## Matching a chosen minimum direct gap within crystals that contain silicon

The question is which of 13 crystals that contain silicon has a minimum direct gap of 6.2 eV, to within 0.2 eV. The minimum direct gap is calculated for one candidate at a time with WC in PySCF. Before these calculations, all structures were relaxed with PBE.

Known values of mean atomic mass for all candidates:

| candidate | structure | mean atomic mass (u) |
|---|---|---|
| ZrSiO4 | F-43m | 31 |
| Si6GeSn | P-42m | 45 |
| K2CdSiSe4 | I-4 | 67 |
| SiGe | wurtzite | 50 |
| Si3GeO8 | C2 | 24 |
| SiO2 | C2 | 20 |
| Si7Ge3 | Cm | 41 |
| SiGe | zinc blende | 50 |
| SiGeO4 | F-43m | 27 |
| SiGe | Pmm2 | 50 |
| HfSiO4 | F-43m | 45 |
| TiSiO4 | F-43m | 23 |
| SiSnC2 | P6_3mc | 43 |

As a guide: in earlier results for crystals that contain silicon, a higher mean atomic mass usually came with a smaller minimum direct gap.

First up is Si3GeO8, which gives 4.7 eV.

Too low. Moving to a lower mean atomic mass, we try SiO2 (20 u), which gives 6.2 eV.

This crystal meets the target of 6.2 eV, so no further candidates need checking.